At which biaxial strain in the (001) plane does the in-plane stress of HfTi3N2 (Pmn2_1) reach 7.8 GPa, within 0.8 GPa? To answer this I ran calculations with r2SCAN in VASP. Only the settings -2.4, -1.2, +1.2 and +2.4 % can be run, and no values in between.

The starting point was −1.2 %, where the result was −4.0 GPa.
It is known that more stretching needs more tensile stress. As the value was too low, the next run used +2.4 %, and the result was 7.9 GPa.
As this is within the tolerance, no further runs were needed. The search took two runs in total.